Which strain along [110] under uniaxial stress gives SnSe2 (I-42d) a band gap of 2.60 eV, within 0.01 eV, is determined here by calculations with DD-RSH-CAM in the unnamed plane-wave code. The structures used here had been relaxed beforehand with HSE06. Runs could be performed at -4.5, -3, -1.5 and 0 % and at no other settings.

The first run, at 0 %, gives 2.73 eV. With the first run placed at the extreme end of the range and its result too high, the search could only move in one direction. −3 % was therefore tried next, giving 2.65 eV. By a linear estimate from the last two runs, the target lies at about −4.9 %. At −4.5 %, the nearest setting available, the value is 2.60 eV. The result falls within the tolerance, which concluded the search.